We look for a crystal among 9 crystals of space group Cmcm whose maximum zone-centre phonon frequency without LO shift is 631.91 cm⁻¹, to within 30.00 cm⁻¹. Each candidate is calculated in turn, using PBEsol in the unnamed plane-wave code. The known mean atomic mass of each candidate is given in the following table.

| candidate | mean atomic mass (u) |
|---|---|
| SrO2 | 39.9 |
| FeCo3Ge | 61.1 |
| KAg2I3 | 105.9 |
| Ta2WC3 | 97.0 |
| VB | 30.9 |
| RbAg2I3 | 113.7 |
| ZrV2C | 51.3 |
| ScZnCu | 58.0 |
| CsAg2I3 | 121.6 |

For crystals of space group Cmcm, earlier results link the mean atomic mass and the maximum zone-centre phonon frequency without LO shift. Where the mean atomic mass is higher, the maximum zone-centre phonon frequency without LO shift is mostly lower. This guides the selection.

1. The search begins with Ta2WC3, which gives a maximum zone-centre phonon frequency without LO shift of 665.14 cm⁻¹.
2. This is too high. A crystal with a higher mean atomic mass is next: RbAg2I3, with 113.7 u. It gives 158.95 cm⁻¹.
3. From a linear estimate through the last two points, the target lies at a mean atomic mass of about 98.1 u. KAg2I3, at 105.9 u, comes closest and returns 164.37 cm⁻¹.

After three runs, the screening stops without a suitable crystal. The wanted mean atomic mass should lie between 97.0 u and 105.9 u, given the results and the rule that guided the search. No candidate left to try falls inside this window. The nearest value came from Ta2WC3, with 665.14 cm⁻¹.